### The density of states near the Fermi level across films that contain zirconium and the search for a target value

The task is to find, among 12 films that contain zirconium, a crystal whose density of states near the Fermi level is 1.169 states/eV per atom, within 0.040 states/eV per atom. Each candidate is calculated in turn with PBEsol as implemented in VASP 6.6.1. As a starting point, the table below gives the mean nearest-neighbour distance of each candidate, taken from earlier calculations.

<table>
<tr><th>candidate</th><th>crystal structure</th><th>film</th><th>mean nearest-neighbour distance (Å)</th></tr>
<tr><td>ZrHfTiN3(010)</td><td>Imm2</td><td>8.9 Å</td><td>2.1274</td></tr>
<tr><td>Zr4ZnPt(100)</td><td>C2/m</td><td>10.9 Å</td><td>2.7718</td></tr>
<tr><td>ZrRuSi2(010)</td><td>Pmc2_1</td><td>14.1 Å</td><td>2.4932</td></tr>
<tr><td>Zr2Hf3TiN6(100)</td><td>C2/m</td><td>4.7 Å</td><td>2.1446</td></tr>
<tr><td>ZrHf2C3(001)</td><td>Immm</td><td>19.6 Å</td><td>2.2672</td></tr>
<tr><td>ZrHfN2(11-20)</td><td>P-6m2</td><td>6.3 Å</td><td>2.1253</td></tr>
<tr><td>ZrOs2(10-10)</td><td>P6_3/mmc</td><td>9.0 Å</td><td>2.6267</td></tr>
<tr><td>Zr3Ga2(100)</td><td>P4/mbm</td><td>7.3 Å</td><td>2.7042</td></tr>
<tr><td>ZrTaN2(10-10)</td><td>P-3m1</td><td>7.8 Å</td><td>2.1491</td></tr>
<tr><td>CsZr2As2(100)</td><td>I4/mmm</td><td>4.5 Å</td><td>2.8118</td></tr>
<tr><td>ZrHfSe4(11-20)</td><td>R-3m</td><td>4.9 Å</td><td>2.6128</td></tr>
<tr><td>ZrTiSi2(100)</td><td>Pmn2_1</td><td>5.5 Å</td><td>2.4853</td></tr>
</table>

Among films that contain zirconium, a larger mean nearest-neighbour distance has mostly gone together with a higher density of states near the Fermi level in earlier results, and the choice of candidates is guided by this. A first calculation for ZrRuSi2(010) yields 0.653 states/eV per atom. With the result below the target, we continue with CsZr2As2(100), whose mean nearest-neighbour distance is larger at 2.8118 Å. It gives 1.310 states/eV per atom. A straight line through the last two results puts the target at a mean nearest-neighbour distance of about 2.7434 Å. Of the crystals left, Zr4ZnPt(100) comes nearest, with 2.7718 Å, and gives 1.183 states/eV per atom. No further crystals need to be examined, since this one meets the target within the tolerance.